Which of 11 films with (100) faces has an ionisation energy of 4.613 eV, within 0.070 eV? The ionisation energy is calculated for one candidate at a time, with PBEsol in GPAW 26.7.0.

Listed below, for each candidate, is the band gap as obtained in earlier calculations.

```
candidate,crystal structure,film,band gap (eV)
GeSnO4(100),Cmmm,6.5 Å,1.17
BaSrHfTiO6(100),I-4,11.4 Å,2.86
MgHg2Te3(100),I-4m2,6.9 Å,1.11
GeSn2C(100),Pmn2_1,3.9 Å,0.77
Si3Ge2C(100),I-4m2,"3.7 Å, H-capped",0.96
In3As2N(100),Imm2,6.0 Å,0.64
Al2GaSb2As(100),Imm2,4.2 Å,1.45
Al4N3F3(100),C2,16.2 Å,1.68
MgSiO3(100),Pnma,9.9 Å,3.50
GeSn(100),Pmna,"6.4 Å, H-capped",0.84
ZrO2(100),P4_2/nmc,7.2 Å,3.46
```

A trend known from earlier results for films with (100) faces was used: a larger band gap mostly goes with a higher ionisation energy.

For the first candidate, MgSiO3(100), a value of 6.363 eV is found. A crystal with a smaller band gap is required, as the last value is too high. Al4N3F3(100), whose band gap is 1.68 eV, yields 4.816 eV. A straight line through the last two results puts the target at a band gap of about 1.44 eV. Of the remaining candidates, Al2GaSb2As(100) comes closest with 1.45 eV, and it gives 5.226 eV. The result for Al2GaSb2As(100) does not follow the rule of thumb and lies further from the target. Other factors besides the band gap evidently play a part. The search continues. With the result too high, GeSn(100) is taken next, as its band gap of 0.84 eV is smaller. It gives 4.629 eV. The target of 4.613 eV is matched within the tolerance by this crystal, and the search was closed after four runs.